For Hg2SeS (P3m1) we ask which biaxial strain in the (0001) plane gives a density of 8.07 g/cm³ within 0.02 g/cm³. The answer comes from a series of PBEsol calculations carried out in the unnamed code. Only -3.6, -2.4, -1.2 and 0 % can be chosen as settings for a run.

We begin with 0 %, which gives 7.86 g/cm³. So far the result is too low. We know that stretching a crystal usually lowers its density, and this tells us which side to move to. The next setting is -1.2 %, and it gives 7.96 g/cm³.

A straight line through the last two runs reaches the target at about -2.5 %. The nearest setting available is -2.4 %, and it gives 8.06 g/cm³. Since this lies within the tolerance, we stop here.